### VMoC (P3m1): adjusting biaxial strain in the (11-20) plane to obtain a required in-plane stress

For VMoC (P3m1), the question is which biaxial strain in the (11-20) plane yields an in-plane stress of 5.3 GPa, within 0.6 GPa. The answer is sought through rev-vdW-DF2 calculations performed with CP2K 2026.2. Results can be obtained at -1, -0.5, +0.5 and +1 %. Intermediate or additional settings are not available.

The run at +0.5 % returns 2.7 GPa.

At this stage the result is too low. It is known that more stretching needs more tensile stress. The search therefore moves to +1 %, where the value is 5.3 GPa.

This meets the target within the tolerance. The search concludes after two runs.